Selecting by band gap among crystals that contain oxygen

The task is to identify, from 11 crystals that contain oxygen, a crystal whose band gap equals 0.95 eV within 0.09 eV. I proceed candidate by candidate, calculating the band gap with PW91 in GPAW. The crystal structures used here had previously been relaxed with PBEsol. The candidates and their known mean atomic masses are as follows.

| candidate | structure | mean atomic mass (u) |
|---|---|---|
| ScIn3Cd2O8 | R-3m | 53.0 |
| SrReO3 | P6_3mc | 64.4 |
| SrZrFe2O6 | R32 | 38.7 |
| ScAlCu2O4 | P312 | 32.9 |
| HfVO4 | Cm | 48.9 |
| Li4TaNbVBiO12 | R3 | 37.7 |
| BaCaTi2O6 | P4mm | 36.9 |
| TaNbTl2S5O | Pmmm | 85.9 |
| Si3GeO8 | C2 | 23.7 |
| NaLiTiMoO6 | R3 | 27.0 |
| SrAl2SnO6 | R32 | 35.6 |

To choose among the candidates, I rely on a trend seen in earlier results for crystals that contain oxygen: where the mean atomic mass is higher, the band gap is mostly smaller.

A first calculation, for NaLiTiMoO6, gives 2.24 eV. Too high. The next choice is therefore SrZrFe2O6, with a higher mean atomic mass of 38.7 u. Its result is 0.00 eV. The straight line through the previous two points meets the target at a mean atomic mass near 33.7 u. I chose ScAlCu2O4, at 32.9 u, as the nearest remaining candidate and found 2.24 eV. A linear estimate from the last two results places the target near a mean atomic mass of 36.2 u. The closest remaining candidate is SrAl2SnO6 (35.6 u), which gives 0.77 eV. In all, I made four runs in this search. On the evidence of those runs and of the rule by which candidates were chosen, the crystal I was seeking should have a mean atomic mass between 32.9 u and 35.6 u, but no candidate left untried lies in that interval. The closest value among my results was 0.77 eV, obtained for SrAl2SnO6.